Which of 11 single layers that contain tellurium has an electron affinity of 3.8 eV, within 0.1 eV? To answer this, I calculated the electron affinity of one candidate after another with r2SCAN+rVV10 in VASP. Prior to these calculations, the crystal structures were relaxed with PBE+D3(BJ). Each candidate's band gap was already available from earlier calculations. I list them here.

\begin{tabular}{lr}
\hline
candidate & band gap (eV) \\
\hline
BiSb3Te5Se & 0.87 \\
InTe & 1.99 \\
Bi5SbTe8Se & 1.05 \\
Sc2Te3 & 0.70 \\
Bi3SbTe6 & 1.19 \\
MnBiSbTe4 & 0.77 \\
BiSb3Te6 & 1.00 \\
MnBi2Te4 & 1.01 \\
Sb2TeSe2 & 1.08 \\
Hf3TeS5 & 0.17 \\
Hf2TeSe3 & 0.24 \\
\hline
\end{tabular}

Earlier results for single layers that contain tellurium show that those with a larger band gap mostly have a smaller electron affinity. I used this to guide the choice of the next candidate.

Starting with Bi5SbTe8Se, I obtain 4.4 eV. Since the result exceeds the target, the next candidate has a larger band gap. I took InTe (1.99 eV) and obtained 3.8 eV. With this result, the crystal meets the target value 3.8 eV, and no further candidates were needed.